At which biaxial strain in the (001) plane does the strain normal to the plane of Ga4BiAs3 (Pmm2) come to 0.736 %, within 0.100 %? We settle this by calculations with PBEsol in VASP. Calculations are available only at the following settings: -1.5, -0.75, +0.75 and +1.5 %.

The first run, at +0.75 %, gives -0.710 %. With the result too low, we can rely on a simple physical fact: a crystal that is stretched in a plane usually gets thinner across it. The setting that this suggests next is -0.75 %, and it gives 0.704 %. This is within the tolerance, so the search ends here after two runs.